Using LDA in VASP 6.6.1, I searched for the thickness of a film with (10-10) faces at which AlP (wurtzite) has a mean nearest-neighbour distance of 2.328 Å, with a tolerance of 0.002 Å. It should be said that runs could only be carried out at 6.6, 10, 13.3 and 16.6 Å, and no intermediate settings were considered.

The first run, at 13.3 Å, gives 2.321 Å.
Since this is too low and a single run gives no direction, a second run followed at 6.6 Å, giving 2.293 Å.
The change was in the wrong direction, so the next setting was 16.6 Å, on the other side. The result is 2.328 Å.
The result is within the tolerance of the target, so the search finished after three runs.